Target minimum direct gap for Ba2ZrPbO6 (Fm-3m): scan of biaxial strain in the (111) plane

The minimum direct gap of Ba2ZrPbO6 (Fm-3m) is to reach 3.969 eV within 0.030 eV. The biaxial strain in the (111) plane needed is found by calculations with HSE06@PBE in GPAW 26.7.0. Structures were relaxed beforehand with PBEsol. The available settings are limited to -2, -1, 0, +1 and +2 %.

The first run, at +2 %, gives 3.799 eV.

Since the first run, at an extreme setting, fell short, the remaining candidates all lie on one side. 0 % gives 4.112 eV.

The last two runs, joined by a straight line, put the target near +0.9 %. At +1 %, the closest setting available: 3.963 eV.

The search is complete after three runs, as this result lies within tolerance.